Question: which biaxial strain in the (001) plane brings the density of BaSe (rock salt) to 5.28 g/cm³, within 0.02 g/cm³? Method: PBEsol in Quantum ESPRESSO 7.5. No setting other than -2, -1, 0, +1 and +2 % is open for a run.

First run: 4.92 g/cm³ at +2 %.

The last result was too low. The choice of the next setting follows from the fact that stretching a crystal usually lowers its density. That setting is +1 %. It yields 5.01 g/cm³.

A linear estimate from the last two runs puts the target near -2.0 %. The run is made at -2 %, the closest available setting. The result is 5.27 g/cm³.

That meets the target. The answer is -2 %, with 5.27 g/cm³.